### Setting the minimum direct gap of Al3SbAsP (Cm) by adjusting the biaxial strain in the (001) plane

Aim: find the biaxial strain in the (001) plane at which Al3SbAsP (Cm) has a minimum direct gap of 1.664 eV, within 0.009 eV, using G0W0@PBE in VASP 6.6.1. The structures were relaxed beforehand with PBEsol, a different method. Settings are limited to 0, +1.5, +3 and +4.5 %.

At 0 %, the first run gives 1.527 eV.
The opening run took the outermost setting and fell short of the target. This leaves a single direction open. Moving to +3 % gives 1.643 eV.
Still short of the target, the search goes further to +4.5 %: 1.689 eV.
Between the neighbouring settings +3 % and +4.5 % the result crosses the target 1.664 eV, yet both miss the tolerance. +3 % is the closest, at 1.643 eV, and a straight line between the two results meets the target at roughly +3.7 %.